The question is simple: for which biaxial strain in the (001) plane does the strain normal to the plane of Hf2Au (I4/mmm) come to -1.798 %, within a margin of 0.200 %? Calculations with PET-MAD-S 1.6 in UPET 0.3.1 supply the answer. The choice is limited, as the calculations can be carried out only at -1.5, -0.75, +0.75 and +1.5 %.

The first run, at -1.5 %, gives 2.015 %. Because a crystal that is stretched in a plane usually gets thinner across it, a value that is too high points towards -0.75 %. Running that setting yields 1.032 %. If the last two results are joined by a straight line, the target lies at about +1.41 %. The nearest setting available, +1.5 %, gives -2.294 %. With the target caught between the runs at -0.75 % and +1.5 %, the natural next step is +0.75 %, between the two, which yields -1.145 %. No available setting hits the target. The neighbouring settings +0.75 % and +1.5 % bracket -1.798 %, yet both miss it by more than the tolerance allows. The nearest result comes from +1.5 %, with -2.294 %. Interpolating linearly between them puts the target at roughly +1.18 %.